The question here is which of 16 crystals of space group C2 has a volume per atom of 14.834 Å³, within 0.600 Å³. The volume per atom is calculated with PBEsol in the unnamed plane-wave code, one candidate at a time. Below, each candidate is listed with its mean atomic mass, which was known beforehand.

```
candidate,mean atomic mass (u)
Ge3Sn3N8,49.01
Te11Se,123.55
AgAuPb3,185.29
ZnCd2S3,64.40
AlInS2O,44.38
Na3LiNb4O12,31.98
Zn5Te2S3,67.83
Ga3In2N5,50.88
SnPbSeS,109.24
SiGe3O8,31.16
Li2Al2SeS3,30.37
Mg2Si2As3P,45.06
Ga4Cu2P2Se3S,61.41
Cd3Te2Se,111.90
Cu2B2SeS3,40.48
Al2Cu2SeS3,44.53
```

Among crystals of space group C2, a higher mean atomic mass has mostly gone with a larger volume per atom in earlier results. That helped decide which candidate to try.

1. First came SnPbSeS. Its volume per atom came out at 26.044 Å³.
2. The result lies above the target. The next candidate was SiGe3O8, with a lower mean atomic mass of 31.16 u, and it gave 14.736 Å³.

Since that is close enough to 14.834 Å³, this crystal is the one the search was meant to find, and the search ends after two runs.